In this part I wanted to find out which of 12 crystals that contain caesium has a volume per atom of 34.050 Å³, within 1.000 Å³. I calculated the volume per atom for one candidate at a time with PBEsol in GPAW.

The candidates and their known mean atomic mass are given in the following table.

| candidate | mean atomic mass (u) |
|---|---|
| CsNaF2 (R-3m) | 48 |
| Cs2NaScI6 (Fm-3m) | 110 |
| CsSnI3 (cubic perovskite) | 126 |
| Cs2SiSe4 (C2/m) | 87 |
| CsTiTlH6 (P3m1) | 43 |
| CsRbAgSbI6 (P4mm) | 121 |
| CsH (rock salt) | 67 |
| Cs2Cu2Br3Cl3 (Cm) | 74 |
| Cs2CdSeSO6 (R3m) | 53 |
| Cs3CdBr5 (I4/mcm) | 101 |
| CsRbPt3S4 (Cmcm) | 104 |
| CsRbH2 (R-3m) | 55 |

My choice was guided by a trend in earlier results for crystals that contain caesium: those with a higher mean atomic mass mostly also have a larger volume per atom. I began the search with CsRbH2 and obtained 28.031 Å³. Since the result was below the target, I moved to a higher mean atomic mass and tried CsH (67 u), which gave 30.562 Å³. Using the last two results for a linear estimate, I expected the target at a mean atomic mass of about 84 u. Among the remaining crystals, Cs2SiSe4 with 87 u was the nearest, and its result was 34.688 Å³. That meets the target of 34.050 Å³ within the tolerance, so this is the crystal I wanted, found after three runs.